## Films with (11-20) faces: locating a crystal with a prescribed electron affinity

Among 13 films with (11-20) faces, the aim was to find one with an electron affinity of 3.11 eV within 0.09 eV. The electron affinity was calculated for one candidate at a time with AM05 in SIESTA 5.4.2. The band gap of each candidate, known from earlier calculations, is listed below.

| candidate | crystal structure | film | band gap (eV) |
|---|---|---|---|
| SrMgTeSe(11-20) | R3m | 4.3 Å | 2.422 |
| Cd2SeS(11-20) | P3m1 | 4.2 Å | 2.521 |
| RbLaO2(11-20) | R-3m | 5.6 Å | 1.967 |
| Hg2TeS(11-20) | R3m | 6.6 Å | 1.194 |
| TiHgN2(11-20) | P3m1 | 6.9 Å | 1.641 |
| Cd2Si2AsP3(11-20) | – | 8 Å, As at the surface | 0.479 |
| GaIn2Sb3(11-20) | P3m1 | 6.8 Å | 0.255 |
| HgCdTe2(11-20) | P3m1 | 4.6 Å | 2.277 |
| AlP(11-20) | wurtzite | 9.6 Å | 1.785 |
| CdHgTeSe(11-20) | R3m | 6.7 Å | 1.238 |
| CdSiP2(11-20) | – | 8 Å, P at the surface | 0.494 |
| ZnHgS2(11-20) | R3m | 5.9 Å | 1.885 |
| ZnCd2SeS2(11-20) | P3m1 | 4.1 Å | 2.497 |

For films with (11-20) faces, previous results indicated that a larger band gap was mostly accompanied by a smaller electron affinity. This trend was used to choose the next candidate.

Starting with Hg2TeS(11-20), we obtained 3.87 eV. The value was above the target. A crystal with a larger band gap, AlP(11-20) at 1.785 eV, was calculated next and yielded 3.84 eV. The next candidate, HgCdTe2(11-20), was chosen for its larger band gap of 2.277 eV, because the previous value was too high. It gave 3.05 eV. This crystal was therefore the one sought, and the search ended.